At which strain along [100] under uniaxial stress does the density of Sc2AlInN4 (Cmmm) come to 5.29 g/cm³, to within 0.01 g/cm³? Calculations with MACE-MPA-0 in MACE 0.3.16 are used to answer this. Calculations are available only at the following settings: -2, -1, 0, +1 and +2 %.

Starting at 0 %, the value obtained is 5.35 g/cm³.

So far the result is too high. It is known that stretching a crystal usually lowers its density. The search therefore moves to +1 %, which yields 5.32 g/cm³.

The straight line defined by the last two runs meets the target at approximately +2.0 %. The next run is therefore made at +2 %, the nearest available setting, giving 5.29 g/cm³.

The result is within the tolerance, so no further run is needed. In total, three runs were made.

A complete list of the runs, arranged in the order in which they were made, is given in the table below.

```
strain (%)  density (g/cm³)
0                      5.35
1                      5.32
2                      5.29
```